# Determination of the pressure required for a target lattice parameter a in GaCuCl4 (Cmmm)

For GaCuCl4 (Cmmm), the pressure required to bring the lattice parameter a to 7.800 Å, within 0.010 Å, was established by a series of PBEsol calculations with VASP. The search is limited to the values 0, 2, 4, 6 and 8 GPa, at which calculations can be performed.

A first run at 0 GPa gave 7.857 Å. The value obtained so far was too high. Since pressure usually shortens the lattice parameters, the search moved to 2 GPa, which gave 7.794 Å. Agreement within the tolerance was thereby reached after two runs, and the search was ended.